**Tuning the shortest interatomic distance of InN (wurtzite) by biaxial strain in the plane normal to [001]**

At which biaxial strain in the plane normal to [001] does the shortest interatomic distance of InN (wurtzite) reach 2.165 Å, within 0.002 Å? Calculations with PBE in the unnamed plane-wave code answer this. Runs are available only at -1.72, -1.12, 0 and +3.68 %.

The run at −1.12 % comes first and gives 2.171 Å.

So far the value was too high. The next setting, −1.72 %, lies on the side indicated by the fact that stretching a crystal usually moves its atoms apart. Its result was 2.165 Å.

The target of 2.165 Å is met within the tolerance, and the search is complete.